The question is which of 15 crystals that contain germanium has a mean nearest-neighbour distance of 1.705 Å, within 0.030 Å. The mean nearest-neighbour distance is calculated with PET-MAD-S 1.6 in UPET, one candidate at a time.

Already known for every crystal is the mean atomic mass, given in the table below.

```json
[
  {"candidate": "Nb2GeSe", "structure": "Imm2", "mean atomic mass (u)": 84},
  {"candidate": "SiGe3Sn2", "structure": "Cm", "mean atomic mass (u)": 81},
  {"candidate": "Zn4Si2GeSnN8", "structure": "P1", "mean atomic mass (u)": 39},
  {"candidate": "Si5GeP8", "structure": "Pm", "mean atomic mass (u)": 33},
  {"candidate": "Si3Ge2C7", "structure": "Cm", "mean atomic mass (u)": 26},
  {"candidate": "Hf2Ge3SnN8", "structure": "Pm", "mean atomic mass (u)": 58},
  {"candidate": "GeSnTeS", "structure": "R3m", "mean atomic mass (u)": 88},
  {"candidate": "Si4GePb", "structure": "Imm2", "mean atomic mass (u)": 65},
  {"candidate": "Si11Ge", "structure": "P3m1", "mean atomic mass (u)": 32},
  {"candidate": "Si3Ge2SnC2", "structure": "Pm", "mean atomic mass (u)": 47},
  {"candidate": "Ni6Ge2P", "structure": "P-62m", "mean atomic mass (u)": 59},
  {"candidate": "Ag2GePbS4", "structure": "Fmm2", "mean atomic mass (u)": 78},
  {"candidate": "SiGe", "structure": "P2/c", "mean atomic mass (u)": 50},
  {"candidate": "Si2GeC", "structure": "P-4m2", "mean atomic mass (u)": 35},
  {"candidate": "HfPt4Ge", "structure": "P-6m2", "mean atomic mass (u)": 172}
]
```

Going by earlier results for crystals that contain germanium, those with a higher mean atomic mass mostly have a larger mean nearest-neighbour distance. This guides which one to try.

For Zn4Si2GeSnN8, the first candidate, the calculation gives 1.854 Å. Since the result is above the target, I picked Si3Ge2C7, with a lower mean atomic mass of 26 u, and got 1.712 Å. Close enough: this is the crystal that was wanted.